Screening crystals that contain selenium for a target effective hole mass

Among 9 crystals that contain selenium, the workflow seeks one with an effective hole mass within 0.03 mₑ of 0.50 mₑ, calculating the effective hole mass with optB88-vdW in CP2K for one candidate at a time. Before these calculations, each structure was relaxed with PBE+D3(BJ).

The following band gaps come from earlier calculations on the candidates.

\begin{tabular}{lr}
\hline
candidate & band gap (eV) \\
\hline
GaInSe2 (P6\_3mc) & 0.33 \\
Hf2Se3S (P3m1) & 0.39 \\
In4SeS3 (P3m1) & 0.55 \\
MoTeSe (Pm) & 0.72 \\
ScInSe3 (P3m1) & 0.96 \\
ScSbTeSe2 (R3m) & 0.55 \\
ScSb3Te3Se3 (R3m) & 0.68 \\
WMo2Se4S2 (Cm) & 0.82 \\
In6TeSe4S (Cm) & 0.60 \\
\hline
\end{tabular}

The choice is guided by earlier results for crystals that contain selenium: a larger band gap there mostly comes with a larger effective hole mass.

First, WMo2Se4S2 is calculated. Its effective hole mass is 0.83 mₑ. The result lies above the target, so the search moves to a smaller band gap. ScSb3Te3Se3, at 0.68 eV, gives 0.51 mₑ. The crystal therefore meets the target 0.50 mₑ, which completes the search.